Calculations with Tersoff in LAMMPS are used to determine the biaxial strain in the (0001) plane at which Si9Ge5 (R3m) reaches a density of 3.603 g/cm³, allowing a deviation of 0.020 g/cm³. Calculations are available only at -4.5, -3, -1.5 and 0 %, so the answer can be given only in terms of these settings.

The first setting tried is 0 %, which gives 3.494 g/cm³. The present value is too low. Given that stretching a crystal usually lowers its density, the appropriate step is towards -3 %, and the run at that setting returned 3.655 g/cm³. A linear estimate based on the last two runs puts the target near -2.0 %. Since the closest setting available is -1.5 %, the run is made there, with a result of 3.574 g/cm³. At this point the search stops without success. The results for -3 % and -1.5 % enclose the target of 3.603 g/cm³, yet these neighbouring settings both miss the tolerance. Of the two, -1.5 % comes closest with 3.574 g/cm³, and a linear estimate between them puts the target at approximately -2.0 %.